# Searching crystals that contain titanium for a set longitudinal speed of sound

Which of 12 crystals that contain titanium had a longitudinal speed of sound of 8.935 km/s, within 0.200 km/s? We calculated one candidate after another with PBEsol in the unnamed plane-wave code.

Values of mean nearest-neighbour distance for all candidates were already available from earlier calculations:

| candidate | structure | mean nearest-neighbour distance (Å) |
|---|---|---|
| Ti2VCN2 | I4/mmm | 2.07 |
| TiNb2MoN4 | P3m1 | 2.17 |
| TiTaNbC3 | Imm2 | 2.18 |
| Mg2HfTiO6 | P4/mmm | 2.10 |
| Ti2InW | P4/mmm | 2.76 |
| Ti3Nb3Si4 | Amm2 | 2.50 |
| TiTa2N3 | Amm2 | 2.18 |
| Ti5Cu3 | P4/mmm | 2.67 |
| Hf2TiNbN4 | I-4m2 | 2.18 |
| HfTiSi4 | F222 | 2.57 |
| ScTiN2 | R-3m | 2.14 |
| Zr4Ti4CuAg3 | I4mm | 2.80 |

The choice was guided by earlier results for crystals that contain titanium: a larger mean nearest-neighbour distance mostly went with a lower longitudinal speed of sound.

1. For the first candidate, ScTiN2, the longitudinal speed of sound came out as 10.148 km/s.
2. To bring the value down, we picked TiTaNbC3, with a larger mean nearest-neighbour distance of 2.18 Å, and obtained 8.053 km/s.
3. Too low: the next choice was TiNb2MoN4, whose mean nearest-neighbour distance was smaller at 2.17 Å. The result was 8.857 km/s.

This was the crystal being looked for, and the search ended there.